Adjusting biaxial strain in the (0001) plane to reach a target density for ScCu3Se3 (R-3)

The aim here is to find the biaxial strain in the (0001) plane for which ScCu3Se3 (R-3) has a density of 6.19 g/cm³, to within 0.02 g/cm³. Calculations were carried out with VASP 6.6.1 at the r2SCAN level. Runs are available at -1.5, 0, +1.5 and +3 % and at no other settings.

We began at +1.5 %, which yields 5.93 g/cm³. Given that stretching a crystal usually lowers its density, and that the value found so far is too low, the search continues at 0 %. The result there is 6.05 g/cm³. A linear estimate based on the last two points places the target near -1.8 %. We therefore ran at -1.5 %, the closest setting available, and obtained 6.18 g/cm³. With the target of 6.19 g/cm³ now matched within the tolerance, the search ends after three runs.